At which biaxial strain in the (0001) plane does Sn3Se2S4 (P-3m1) have an in-plane stress of −1.100 GPa? A deviation of up to 0.200 GPa is accepted. The search uses PBE+D3(BJ) calculations run in GPAW 26.7.0. Calculations can be performed at -1.5, -0.75, +0.75 and +1.5 % and at no other setting.

A first run at −1.5 % gives −2.092 GPa.

Status: the value is too low. Known relation: more stretching needs more tensile stress. Next setting: −0.75 %. Result: −0.968 GPa. The condition is fulfilled. No further runs are needed.